Target: mean nearest-neighbour distance of Mn3Ni3SbP2 (P-6) equal to 2.322 Å within 0.003 Å, varying biaxial strain in the (0001) plane. Method MACE-MPA-0, code MACE 0.3.16. Only -1.2, 0, +1.2 and +2.4 % can be run, and nothing in between.

The initial calculation at 0 % gives 2.348 Å.

Current result: too high. Stretching a crystal usually moves its atoms apart, so the correction points one way, and -1.2 % is the next run. It gives 2.324 Å. The target was 2.322 Å, and this result is within the tolerance, which ends the search.